This search concerns Ta2AsP (P-6m2): which thickness of a film with (11-20) faces brings its work function to 4.345 eV, within 0.010 eV? Each run is a calculation with PBEsol in VASP 6.6.1. Calculations are possible at 5, 6.6, 8.3 and 10 Å and at no other settings.

Starting at 10 Å, the result is 4.282 eV.

Since the first run was made at an extreme setting and returned a value that was too low, the search can continue in one direction only. The next run used 8.3 Å and gave 4.341 eV. This agrees with the target of 4.345 eV within the tolerance. The search stops.